The Fermi velocity of ZrMoC2 (P4/mmm) was to be brought to 6.263 ×10⁵ m/s, within 0.007 ×10⁵ m/s, by choosing the biaxial strain in the (001) plane. Each run used PBEsol in SIESTA. The geometries came from an earlier relaxation with r2SCAN. Runs were possible only at -1.5, -0.75, 0, +0.75 and +1.5 %.

The search started at 0 %, which gave 6.217 ×10⁵ m/s.
Since the result was too low and the direction was not yet known, a run at -0.75 % was added. It returned 6.248 ×10⁵ m/s.
The last step went the right way but not far enough, so the next run was at -1.5 %. It gave 6.265 ×10⁵ m/s.
That met the target of 6.263 ×10⁵ m/s within the tolerance, which closed the search.
By interpolation, the exact target of 6.263 ×10⁵ m/s lay at about -1.412 %.